Among 8 sheets that contain selenium, one with an electron affinity of 5.81 eV (tolerance 0.04 eV) is sought. Each candidate is calculated in turn at the r2SCAN level in the unnamed plane-wave code. The input structures were relaxed with PBE+D3(BJ) prior to this work. Values of band gap for each candidate, from earlier calculations, are listed below.

| candidate | form | band gap (eV) |
|---|---|---|
| Hf2Se3S | single layer | 0.879 |
| Sb2TeSeS | 3 layers | 0.678 |
| TiPtSnSe6 | 2 layers | 0.684 |
| GeSeS | single layer | 0.192 |
| ZrSe3 | 2 layers | 0.202 |
| PtSe2 | single layer | 1.579 |
| HfSe2 | 3 layers | 0.554 |
| In2SeS | 2 layers | 1.609 |

Earlier results for sheets that contain selenium show that those with a larger band gap mostly have a smaller electron affinity. This guides the choice of candidates. Starting with PtSe2, the result is 4.38 eV. The result falls short of the target. The next candidate has a smaller band gap: GeSeS (0.192 eV), which gives 5.83 eV. This is the required crystal. The search is complete after two runs.